Finding the biaxial strain in the (001) plane that gives NbCr2 (cubic Laves) the wanted density

The question for this entry: at which biaxial strain in the (001) plane does the density of NbCr2 (cubic Laves) reach 8.037 g/cm³, within 0.010 g/cm³? We answer it with PET-OMAD-S calculations in UPET. Only -1.2, 0, +1.2 and +2.4 % are available as settings for a run.

Our first setting is 0 %. It gives 8.058 g/cm³.

The value so far is too high. Since stretching a crystal usually lowers its density, the next setting to try is +1.2 %, which gives 8.010 g/cm³. Between the neighbouring settings 0 % and +1.2 % the result passes through 8.037 g/cm³, but neither run lands within the tolerance. The nearest is 0 % with 8.058 g/cm³. A straight line between the two results puts the crossing at about +0.5 %. No setting is found.